To find the biaxial strain in the (11-20) plane at which BP (wurtzite) has a density of 2.950 g/cm³ (within 0.006 g/cm³), I did a series of SCAN runs with GPAW. The calculations can only be run at 0, +0.8, +1.6 and +2.4 %.

The first run, at +2.4 %, gave 2.863 g/cm³. Because stretching a crystal usually lowers its density, a value that is too low tells you which side of the range to search. I therefore went to +1.6 % and got 2.905 g/cm³.

Drawing a straight line through the last two results gives about +0.74 % for the target. The closest setting I could use was +0.8 %, and there the result was 2.947 g/cm³. That falls within the tolerance, so no further runs were needed.